Which of these 12 nitrogen-doped crystals has a substitution energy of 2.4 eV, within 0.3 eV? I calculated the substitution energy with SevenNet-0 in SevenNet, one candidate at a time.

For each candidate, the change in volume per atom from earlier calculations is as follows.

```
candidate  crystal structure                     defect  change in volume (%)
LaYGeO5                   Pc  N-doped, cell of 32 atoms                 1.895
SrCuO2                P4/mmm  N-doped, cell of 32 atoms                 0.151
TiSiC2                  P3m1  N-doped, cell of 48 atoms                -0.472
Hf4BC3                 Pm-3m  N-doped, cell of 32 atoms                -1.312
HgS              zinc blende  N-doped, cell of 32 atoms                -2.879
Ag2PdP2O7               C2/c  N-doped, cell of 24 atoms                -2.595
ZrO2                P4_2/nmc  N-doped, cell of 24 atoms                 0.412
Ta6AlSiC4              P-6m2  N-doped, cell of 48 atoms                -0.226
GeO2                    Pbcn  N-doped, cell of 24 atoms                 0.968
Mg3ZnO4                 R-3m  N-doped, cell of 32 atoms                 0.191
MgSb2O6             P4_2/mnm  N-doped, cell of 36 atoms                 0.745
LiO                 P6_3/mmc  N-doped, cell of 32 atoms                 0.345
```

For nitrogen-doped crystals, earlier results point to a pattern: a larger change in volume per atom usually comes with a higher substitution energy. That is what I went by here.

For N-doped Mg3ZnO4, the first one I calculated, the substitution energy is 4.3 eV. Since the result is above the target, I picked N-doped TiSiC2, with a smaller change in volume per atom of -0.472 %. Its result is -3.3 eV. The linear estimate from the last two points gives a change in volume per atom of about 0.025 %. Of the remaining crystals, N-doped SrCuO2 comes closest at 0.151 %, with 3.9 eV. From a linear estimate over the last two runs, the change in volume per atom should be about 0.021 %. The closest remaining candidate is N-doped Ta6AlSiC4 at -0.226 %, which gives -1.0 eV. After four runs, the search ends without a match. Going by the results so far and the rule I used to pick candidates, the crystal I am after should have a change in volume per atom between -0.226 % and 0.151 %, but none of the untried candidates falls in that range. The closest I got was N-doped SrCuO2, at 3.9 eV.